I searched 12 crystals that contain oxygen for an elastic constant C11 of 165.0 GPa within 8.0 GPa. The elastic constant C11 of each candidate was computed individually with MACE-MPA-0 in MACE.

Earlier calculations give the formation energy for every candidate, as shown below.

| candidate | structure | formation energy (eV/atom) |
|---|---|---|
| Na6S5O | P3 | −0.921 |
| ScIn3O6 | R3 | −2.195 |
| SrCdO2 | P4/mmm | −1.981 |
| Ta2Zn2O7 | Fd-3m | −2.325 |
| LiTaNbAgO6 | R3 | −2.387 |
| LiYSO | P3m1 | −2.342 |
| ZrNbGe2O8 | I-4m2 | −2.418 |
| Al5GaAg6O12 | P-31m | −1.972 |
| YSb5O12 | R-3m | −1.853 |
| Ba3In2O6 | I4/mmm | −2.274 |
| ZnCdO2 | P-4m2 | −1.333 |
| RbHf2AlO6 | P4/mmm | −3.071 |

The choice was guided by earlier results for crystals that contain oxygen, in which a higher formation energy mostly came with a lower elastic constant C11. I began with ScIn3O6, which gave 265.7 GPa. This is too high, so I turned to a crystal with a higher formation energy: ZnCdO2, whose formation energy is −1.333 eV/atom. It gave 163.1 GPa. That places the crystal within the tolerance, and the search among the candidates ended there.